### Screening crystals that contain titanium for a target bulk modulus

Goal: find one of 8 crystals that contain titanium with a bulk modulus of 159.36 GPa, within 5.00 GPa. Candidates are calculated one by one with SevenNet-0+D3(BJ) in SevenNet. For each candidate, the volume per atom is known from earlier calculations. The table shows these values.

| candidate | volume per atom (Å³) |
|---|---|
| Hf3TiSe8 (P1) | 21.6 |
| SrTi2PbO6 (Fm-3m) | 12.1 |
| TiNiSi (half-Heusler) | 14.0 |
| NaCeTi2O6 (Fm-3m) | 11.6 |
| Ti2Si3SnO12 (P1) | 15.4 |
| Hf2TiSnO8 (Immm) | 12.0 |
| MgZrTiO5 (Cmc2_1) | 12.6 |
| TiO2 (I4_1/amd) | 11.5 |

The search relies on a rule for crystals that contain titanium. From earlier results, those with a larger volume per atom mostly show a lower bulk modulus.

1. The first candidate is Hf2TiSnO8. Its bulk modulus comes out as 199.00 GPa.
2. Too high. We pick a candidate with a larger volume per atom, TiNiSi (14.0 Å³). The result is 162.21 GPa.

This is the crystal the search looked for.